At what biaxial strain in the (0001) plane does the mean nearest-neighbour distance of GaInAsP (R3m) reach 2.480 Å, to within 0.001 Å? Calculations with PET-MAD-S 1.6 in UPET answer the question. Any answer has to come from a short list, since runs are available at -1.5, -0.75, 0, +0.75 and +1.5 % and nowhere in between.

A first calculation at +1.5 % comes out at 2.484 Å. Because stretching a crystal usually moves its atoms apart, a value that is too high points towards 0 %. Running that setting yields 2.475 Å. A straight line through the last two runs reaches the target at about +0.83 %. The nearest available setting is +0.75 %, which gives 2.480 Å. That is within the tolerance, so the search stops here.